The aim is to find, among 13 crystals of space group Pmm2, a crystal with a minimum direct gap of 2.05 eV, accepted within 0.10 eV. Each candidate is calculated separately with G0W0@PBE, using VASP. Before these calculations, the structures had been relaxed with a different method, PBEsol. The mean atomic mass of each candidate is already known and is listed below.

| candidate | mean atomic mass (u) |
|---|---|
| CsLiTa2O6 | 60 |
| MgZnO2 | 30 |
| AlGaIn2As4 | 78 |
| Si3PbC4 | 42 |
| Al2GaBSb4 | 78 |
| RbLiTa2O6 | 55 |
| YAgSO | 61 |
| BaTi2PbO6 | 54 |
| SrCaAsI | 82 |
| ZnCdSeS | 72 |
| GaIn3P4 | 67 |
| Al2Ga4AsP5 | 47 |
| ZrHf2SiO8 | 50 |

The choice of candidates is guided by earlier results for crystals of space group Pmm2: there, a higher mean atomic mass mostly comes with a smaller minimum direct gap.

1. The search begins with CsLiTa2O6, which gives 5.58 eV.
2. The last result exceeds the target, so SrCaAsI is calculated next, with a higher mean atomic mass of 82 u. It gives 2.00 eV.

This value matches 2.05 eV within the tolerance, so this crystal is the one that was looked for.